Using ABINIT 10.8.3 at the AM05 level, we looked for a crystal among 11 crystals that contain magnesium whose minimum direct gap is 4.697 eV, within 0.100 eV, one calculation at a time. The crystal structures had been relaxed beforehand with PBEsol. The mean atomic mass is already known for each candidate:

```
candidate	mean atomic mass (u)
MgZnO2 (Pm)	30.4
Mg4HfSiO8 (F-43m)	30.8
MgZnAl3GaO8 (R3m)	26.3
SrMg2N2 (P-3m1)	32.8
MgAl2S4 (spinel)	29.5
Mg4TiSiO8 (F-43m)	21.5
Mg2ZrTiO6 (Fm-3m)	28.4
MgBe2N2 (P-3m1)	14.1
Mg4SiGeO8 (F-43m)	23.3
Mg2ZnSnO4 (I4mm)	37.1
Mg2SiO4 (Pnma)	20.1
```

The choice is guided by earlier results for crystals that contain magnesium: in these, a higher mean atomic mass usually comes with a smaller minimum direct gap.

1. The search starts with Mg2ZnSnO4, giving 2.331 eV.
2. That is too low, so next is a crystal with a lower mean atomic mass: MgZnAl3GaO8, at 26.3 u. It gives 3.982 eV.
3. A straight line through the last two results puts the target at a mean atomic mass of about 21.6 u. Of those left, Mg4TiSiO8 comes nearest (21.5 u), and it gives 4.687 eV.

So this is the one, and the search is complete after three runs.